# Finding the share of Sn replaced by Zr that gives SnO2 (P4_2/nmc) a wanted density

For SnO2 (P4_2/nmc), we search for the share of Sn replaced by Zr that yields a density of 6.5 g/cm³, allowing a deviation of 0.1 g/cm³. Each trial is a calculation with PBE in the unnamed code. The calculations, however, can only be carried out at 0, 25, 50, 75 and 100 %, and at no other settings.

At 25 %, the initial run gives a value of 6.7 g/cm³. Because the value exceeds the target and one point alone does not reveal the trend, we add a run at 0 %, which yields 7.0 g/cm³.

From the last two points, a straight line hits the target at about 42 %. Running at 50 %, as close as the settings allow, yields 6.4 g/cm³. With this result inside the tolerance, the search stops, having taken three runs in total.

All of the calculations mentioned above appear in the table below, listed in the order in which they were run.

```
share replaced (%)  density (g/cm³)
25                              6.7
0                               7.0
50                              6.4
```